### Setting the lattice parameter a of Ca (fcc) by varying the pressure

The aim is the pressure at which Ca (fcc) has a lattice parameter a of 5.39 Å, to within 0.01 Å. Calculations use PBE in SIESTA 5.4.2. Runs are restricted to 0, 0.5, 1 and 2 GPa, and the search is confined to these settings.

A first run at 2 GPa yields 5.30 Å. It is known that pressure usually shortens the lattice parameters. Because the current value is too low, the next run used 0.5 GPa and obtained 5.39 Å. That result is within the tolerance, and the search stops after two runs.